A value of the share of Al replaced by Ga is sought for which AlAs (rock salt) has a lattice parameter a of 5.395 Å, within 0.004 Å. The lattice parameter a is calculated with PBE using VASP 6.6.1. No settings other than 0, 25, 50, 75 and 100 % are available for runs.

Starting at 75 %, the calculation yields 5.372 Å. As the result is too low and a single run does not indicate the direction, a second calculation is performed at 50 %, yielding 5.350 Å. The direction was wrong, and the setting is therefore moved to the other side, to 100 %. This gives 5.394 Å. The result agrees with the target, 5.395 Å, to within the tolerance. The search is therefore stopped.

The runs described above are listed below in the order in which they were carried out.

```
share replaced (%)  a (Å)
75                  5.372
50                  5.350
100                 5.394
```